**Selection of a crystal with a given bulk modulus from crystals with the Heusler structure**

This page records a search among 10 crystals with the Heusler structure for a bulk modulus of 164.1 GPa, within 4.0 GPa. Each candidate is calculated in turn with PET-OMat-S in UPET 0.3.1. From earlier calculations, the following values of mean nearest-neighbour distance are available for the candidates:

| candidate | mean nearest-neighbour distance (Å) |
|---|---|
| MnNi2Sb | 2.62 |
| MgNi2Sn | 2.67 |
| LiPd2Sb | 2.76 |
| MnGaCo2 | 2.46 |
| In2NiAg | 2.86 |
| LiMgPd2 | 2.68 |
| Al2NiRh | 2.56 |
| ZnNi2Si | 2.46 |
| Li2TlAg | 2.86 |
| TiAl2Ag | 2.77 |

Among crystals with the Heusler structure, a larger mean nearest-neighbour distance has mostly been found together with a lower bulk modulus in earlier results. The choice of the next candidate was guided by this.

TiAl2Ag is calculated first, and its bulk modulus comes out as 98.0 GPa. The value lies below the target, and a candidate with a smaller mean nearest-neighbour distance is taken: MnNi2Sb (2.62 Å), which gives 130.1 GPa. Since the value is too low, a smaller mean nearest-neighbour distance is looked for. Al2NiRh (2.56 Å) is chosen and gives 170.6 GPa. Search outcome: no match. According to the guiding rule and the values computed so far, the wanted crystal should have a mean nearest-neighbour distance in the range 2.56 Å to 2.62 Å. No candidate left untested falls within this range. The closest value, 170.6 GPa, was given by Al2NiRh.